Searching crystals that contain niobium for a wanted formation energy

Among 14 crystals that contain niobium, which one reaches a formation energy of -2.7708 eV/atom within 0.1000 eV/atom? The formation energy is calculated for a single candidate at a time, using r2SCAN in VASP. For each candidate, the mean nearest-neighbour distance is available from previous calculations and is listed below.

```
candidate   structure  mean nearest-neighbour distance (Å)
TaNb2W3            P1                                2.752
TiNbCo4         F-43m                                2.511
NbMo             Cmme                                2.728
NbCo6Mo         P-6m2                                2.458
HfNb2CN2        P-3m1                                2.207
NbMo2Si5Ge         Cm                                2.620
ZrTi2Nb2N5        R3m                                2.175
TaNbSi2          R-3m                                2.565
TiNbAl10          R-3                                2.736
Nb2O5          I4/mmm                                1.907
KBaNbSnO6       F-43m                                2.178
HfTiNb2Si8         P2                                2.560
Nb2Ru9Mo       P4/mmm                                2.708
NbWSi3Ge           Cm                                2.640
```

For crystals that contain niobium, earlier results suggest that the formation energy is mostly higher where the mean nearest-neighbour distance is larger. We let this guide the search.

We start with TaNbSi2, which gives -0.1369 eV/atom. The result is above the target, so we pick a crystal with a smaller mean nearest-neighbour distance. Nb2O5, at 1.907 Å, gives -2.7863 eV/atom. This is the crystal we were looking for, and the search ends here.